We searched for the biaxial strain in the (0001) plane that brings the volume per atom of WSeS (P-6m2) to 18.823 Å³ within 0.040 Å³, using PBE+D3(BJ) in the unnamed code. The calculations are limited to 0, +0.8, +1.6 and +2.4 %.

The run at 0 % comes first and gives 18.590 Å³. The current value is too low. Stretching a crystal usually gives it more volume, so +0.8 % is the next choice, and it gives 18.837 Å³.

The result is within tolerance, which ends the search after two runs. An interpolated setting of about +0.755 % would give exactly 18.823 Å³.